Which biaxial strain in the (100) plane gives V2O5 (Pmmn) a minimum direct gap of 2.171 eV, within 0.010 eV? We address this with PBE calculations in SIESTA. Calculations are available only at -1.5, 0, +1.5 and +3 %.

At 0 %, the first calculation yields 2.129 eV. The first value is too low. To learn which way to move, we run at +1.5 %. This gives 2.201 eV. The target of 2.171 eV lies between the results for 0 % and +1.5 %. These are neighbouring settings. Neither result lies within the tolerance. The closest is +1.5 %, with 2.201 eV. Linear interpolation reaches the target at about +0.9 %.